This section searches 10 films with (110) faces for one with an electron affinity of 4.24 eV. A deviation of 0.08 eV is allowed. Each candidate is calculated separately with r2SCAN in VASP. The atomic positions and cells were relaxed with PBE beforehand.

For each candidate, the band gap is already known from earlier work. The table shows these values.

```
candidate	crystal structure	film	band gap (eV)
AlN(110)	zinc blende	9.3 Å	3.0
AlP(110)	zinc blende	9.7 Å	1.4
PbTe(110)	rock salt	18.6 Å	1.1
InP(110)	zinc blende	4.2 Å	2.1
ZnSnSb2(110)	I-42d	9.0 Å	0.2
SiO2(110)	C222_1	4.4 Å	6.2
TiSnS4(110)	Imma	7.6 Å	0.8
CdSe(110)	zinc blende	11.0 Å	1.6
CaV2O6(110)	C2/m	13.8 Å	2.8
NaAgSe(110)	–	10 Å, Ag at the surface	0.9
```

We use a trend to guide the search. For films with (110) faces, earlier results link a larger band gap to a smaller electron affinity in most cases.

For the first run, I chose TiSnS4(110). Its calculated electron affinity is 5.60 eV. The last result is above the target. So I looked for a larger band gap. AlN(110) has a band gap of 3.0 eV and gives 2.85 eV. A linear estimate from the last two results gives a band gap of about 1.9 eV. The closest remaining candidate is InP(110), at 2.1 eV. Its result is 3.53 eV. A straight line through the last two results puts the target at a band gap of about 1.2 eV. Of the remaining candidates, PbTe(110) comes nearest, with 1.1 eV. It gives 3.90 eV. Since the value is too low, the search moves to a smaller band gap. The next candidate is NaAgSe(110), with 0.9 eV. It gives 4.83 eV. After five runs, no matching crystal was found. The search rule and the earlier results set the expected band gap between 0.9 eV and 1.1 eV. However, no untried candidate has a band gap in this interval. The nearest result belongs to PbTe(110), with a value of 3.90 eV.